**Finding a set formation energy among crystals that contain hafnium**

Question: which of 14 crystals that contain hafnium has a formation energy of −0.9604 eV/atom, within 0.1000 eV/atom? The formation energy is calculated with r2SCAN in VASP, one candidate at a time.

For every candidate, the mean atomic mass is already known. It is listed below.

| candidate | structure | mean atomic mass (u) |
|---|---|---|
| Y4HfSi3O14 | R-3m | 38.3 |
| Hf2NbO6 | P-3m1 | 60.7 |
| HfNb3Si2Ge2 | Pm | 82.3 |
| HfSnS4 | I2_12_12_1 | 70.9 |
| ZrHf2NiSi4 | Pm | 77.4 |
| HfTaGeO6 | Imm2 | 58.7 |
| HfTiTaRuO8 | P-1 | 53.0 |
| ZrHfN2O | I4mm | 62.7 |
| HfPbN2 | P4/nmm | 103.4 |
| HfTiF6 | Fm-3m | 42.5 |
| HfNi2Sn | Heusler | 103.6 |
| ZrHf2TiN4 | C2/m | 69.0 |
| ZrHf2C3 | P-3m1 | 80.7 |
| ZrHfTi2N4 | P4mm | 52.7 |

Earlier results for crystals that contain hafnium show that a higher mean atomic mass mostly goes with a higher formation energy. This guides the choice.

Run 1 is ZrHfN2O. Its formation energy comes out as −2.4729 eV/atom.

The result is below the target. HfNb3Si2Ge2 has a higher mean atomic mass (82.3 u) and is tried next. It gives −0.5388 eV/atom.

By a straight line through the two latest results, the target lies near a mean atomic mass of 78.0 u. ZrHf2NiSi4 is closest among the rest, at 77.4 u, and gives −0.5956 eV/atom.

This is too high. The next candidate is HfSnS4, whose mean atomic mass is lower, at 70.9 u. It gives −0.9885 eV/atom.

This is the crystal searched for. The search ends.